Among 11 crystals that contain mercury, a crystal with an elastic constant C33 of 67 GPa within 8 GPa is sought. The candidates are calculated one after another with PBEsol in the unnamed code. The following table lists the candidates together with their mean nearest-neighbour distance, taken from earlier calculations.

```
candidate	structure	mean nearest-neighbour distance (Å)
InHgPSe	R3m	2.528
CaHgSO	P6_3mc	2.293
Hg5Se2S3	I-4m2	2.580
HgAsSe2	R-3m	2.772
AlAgHg2Te4	I-42m	2.696
Ti4HgPbC2	P-6m2	2.334
Mg2Zn2HgSe5	I-4m2	2.508
Cd2HgO3	R-3m	2.142
Zn2HgTe2Se	P3m1	2.566
Li2HgSiSe4	I-42m	2.386
Hg3Te2S	P3m1	2.679
```

Among crystals that contain mercury, a larger mean nearest-neighbour distance has been found in earlier results to go mostly with a lower elastic constant C33, and the selection was guided accordingly. A value of 251 GPa is found for the first candidate, Cd2HgO3. To lower the result, a crystal with a larger mean nearest-neighbour distance is selected: Hg5Se2S3 (2.580 Å). Its calculation yields 66 GPa. The target of 67 GPa is reached within the tolerance, and the search was completed after two runs with this crystal.